Among 14 films that contain germanium, which one reaches a work function of 4.71 eV, within 0.04 eV? We calculate the work function with PBE in VASP, candidate by candidate. Earlier calculations give the mean nearest-neighbour distance of each candidate. The table lists these values.

```
candidate,crystal structure,film,mean nearest-neighbour distance (Å)
NiPdGe(11-20),P3m1,4.1 Å,2.4482
NiIrSiGe(100),Pmn2_1,7.1 Å,2.3379
Ni2Ge(100),Pnma,7.7 Å,2.3752
LaPtGe(110),I4_1md,7.6 Å,2.6768
CoGe(110),C2/m,10.7 Å,2.3594
Ta3Si4Ge2(001),C2,6.7 Å,2.6061
GeSn2Pb(11-20),P3m1,9.2 Å,2.7633
PtGe2(010),–,"12 Å, Ge at the surface",2.5092
TiTaSiGe(100),Pmmn,5.4 Å,2.5596
CoNiSiGe(001),P2_1/m,5.9 Å,2.2798
Ni4Si3Ge(001),–,"11 Å, Ge at the surface",2.2940
SrAlGe(11-20),P-6m2,10.8 Å,2.7982
Cu4GeSb(001),–,"12 Å, Ge at the surface",2.5624
TiSiGe(110),F222,4.3 Å,2.5183
```

Among films that contain germanium, a larger mean nearest-neighbour distance mostly goes with a smaller work function. Earlier results show this. It guides which candidate to try next.

We calculate SrAlGe(11-20) first. Its work function is 3.72 eV.

We are below the target. We pick a crystal with a smaller mean nearest-neighbour distance. That is Ni2Ge(100), with 2.3752 Å, and it gives 4.62 eV.

The linear estimate from the last two results is a mean nearest-neighbour distance of about 2.3329 Å. Among the remaining candidates, NiIrSiGe(100) is nearest, with 2.3379 Å. The result is 4.72 eV.

This crystal is the one sought. The search took three runs.